# Setting the Young's modulus of Ga2CdS4 (I-4) by varying the pressure

We determine the pressure at which Ga2CdS4 (I-4) has a Young's modulus of 59.44 GPa. The tolerance is 0.50 GPa. Calculations use PET-OMAD-S as implemented in UPET. Calculations are available only at 0, 1.5, 3 and 6 GPa.

At 0 GPa, the first calculation yields 56.82 GPa.

The opening run, at an extreme setting, returns too low a value. This leaves settings on one side only. With 1.5 GPa, the result is 59.50 GPa. With this result inside the tolerance, the search stops.